The aim of this numerical experiment is to find the pressure at which the band gap of ZnS (zinc blende) reaches 3.49 eV, within 0.02 eV, using G0W0@PBEsol calculations in VASP 6.6.1. The crystal structures were taken from an earlier relaxation with PBEsol. The setup permits computations at 0, 2.5, 5, 7.5 and 10 GPa, and no further settings are included in the series.

The first run, at 0 GPa, gives 3.36 eV. The extreme setting used in the first run produced a value that was too low, which leaves only one side of the range open. The run with 2.5 GPa follows and gives 3.50 eV. The target of 3.49 eV is thus met within the tolerance, which concludes the search. Interpolation between the results places the exact value of 3.49 eV at about 2.32 GPa.